### Finding the right strain along [0001] under uniaxial stress for a chosen transverse strain in Si11Ge3 (R3m)

At which strain along [0001] under uniaxial stress does the transverse strain of Si11Ge3 (R3m) reach −0.17 %, within 0.02 %? Calculations with PBEsol in Quantum ESPRESSO can answer this. Runs were possible at a fixed set of settings only. These were -1, -0.5, +0.5 and +1 %.

The first run is at +0.5 %. It gives −0.09 %. The current value is too high. Here the physics helps, since a crystal that is stretched in one direction usually shrinks across it. The next setting is therefore +1 %. It gives −0.17 %. That is within the tolerance, and the search ends.